Runs with r2SCAN in GPAW determine at which strain along [111] under uniaxial stress the transverse strain of Mg2Si (antifluorite) comes to 0.34 %, within 0.04 %. No settings other than -2.4, -1.2, +1.2 and +2.4 % are available for runs.

Starting at -1.2 % gives 0.20 %.
So far the result is too low, and because a crystal that is stretched in one direction usually shrinks across it, the search moves to -2.4 %: 0.42 %.
No available setting gives 0.34 % within the tolerance. It falls between the results for -2.4 % and -1.2 %, and the closer of these is -2.4 %, with 0.42 %. Linear interpolation suggests about -2.0 %.